Finding the biaxial strain in the (0001) plane at which In2SeS (P-3m1) reaches a target density

The question is at which biaxial strain in the (0001) plane the density of In2SeS (P-3m1) reaches 5.40 g/cm³, within 0.02 g/cm³. This can be answered with calculations using PBE+D3(BJ) in VASP 6.6.1. Only the following settings can be run: -4.5, -3, -1.5 and 0 %.

The first run, at 0 %, gives 5.07 g/cm³. So far the result is too low, and because stretching a crystal usually lowers its density, the search moves to -1.5 %. That run gives 5.18 g/cm³.

Fitting a straight line to the last two runs gives roughly -4.5 %. Taking the nearest available setting, -4.5 %, the result is 5.41 g/cm³. This result is close enough to 5.40 g/cm³, and the search ends after three runs.